**Solving for the biaxial strain in the (001) plane at which LiHO (P4/nmm) reaches a target maximum zone-centre phonon frequency without LO shift**

We seek the biaxial strain in the (001) plane at which LiHO (P4/nmm) has a maximum zone-centre phonon frequency without LO shift of 3777.13 cm⁻¹, within 0.60 cm⁻¹. The calculations use PBE+D3(BJ) in VASP 6.6.1. Only the following settings can be computed: -1, 0, +1 and +2 %.

The search begins at 0 %. This gives 3781.37 cm⁻¹. The result exceeds the target. We need a second point to see the trend. At +2 %, the value is 3773.03 cm⁻¹. A linear estimate puts the target at about +1.0 %. The closest setting we can use is +1 %. This yields 3777.16 cm⁻¹. This is close enough. The search is complete after three runs.